## Exercise: the volume per atom of ZrB2 (P6/mmm) as a function of the share of Zr replaced by Nb

Using UPET 0.3.1 and PET-OMAD-S, we search for the share of Zr replaced by Nb at which ZrB2 (P6/mmm) reaches a volume per atom of 9.85 Å³ within 0.08 Å³. Calculations are available only at the following settings: 0, 33.3, 66.7 and 100 %.

To start, we try 100 %, which gives 9.11 Å³.

Since the opening run sat at an end of the available settings and fell short of the target, the search can move in one direction only. The next candidate is 66.7 %, which yields 9.39 Å³.

Next, a straight line through the two latest points suggests about 12 %. The nearest available choice, 0 %, yields 10.08 Å³.

Drawing a straight line through the last two points gives an estimate of about 22 %. We run the nearest setting, 33.3 %, and get 9.70 Å³.

The settings 0 % and 33.3 % are neighbours, and the target of 9.85 Å³ lies between their results, yet neither result is close enough. The nearer one is 33.3 %, with 9.70 Å³. A straight line between the two results reaches the target at about 20 %.

Each run described so far appears in the following table, in order of execution.

| share replaced (%) | volume per atom (Å³) |
|---|---|
| 100 | 9.11 |
| 66.7 | 9.39 |
| 0 | 10.08 |
| 33.3 | 9.70 |